At which biaxial strain in the (001) plane does the density of SiSnSe2S2 (C2) reach 3.600 g/cm³, within 0.006 g/cm³? I answer this with CHGNet 0.3.0 calculations in the chgnet package. You can choose among 0, +1.5, +3 and +4.5 %, since these are the settings at which runs can be done.

At 0 %, the first result is 3.673 g/cm³. With the value too high, I look at what we know: stretching a crystal usually lowers its density. This points me to +1.5 %, and that run gives 3.634 g/cm³. According to a linear estimate from the last two runs, about +2.8 % should hit the target. The nearest available choice is +3 %. It yields 3.597 g/cm³. That is close enough to 3.600 g/cm³, and the search ends.